### Ge7SnSe6S2 (Pm): search over biaxial strain in the (001) plane for a target density

Goal: a density of 5.30 g/cm³ (within 0.01 g/cm³) for Ge7SnSe6S2 (Pm), to be reached by adjusting the biaxial strain in the (001) plane. All runs used rev-vdW-DF2 in VASP. We could run the calculations at -1.6, -0.8, 0, +0.8 and +1.6 %, and at no other settings.

The series began at 0 %, with a result of 5.17 g/cm³. So far the result was too low. It is known that stretching a crystal usually lowers its density. On that basis −0.8 % was chosen next. It gave 5.24 g/cm³. The last two results, joined by a straight line, put the target near −1.49 %. The next run was at −1.6 %, the closest available, and gave 5.30 g/cm³. The search ended here, since the result was inside the tolerance. Total: three runs.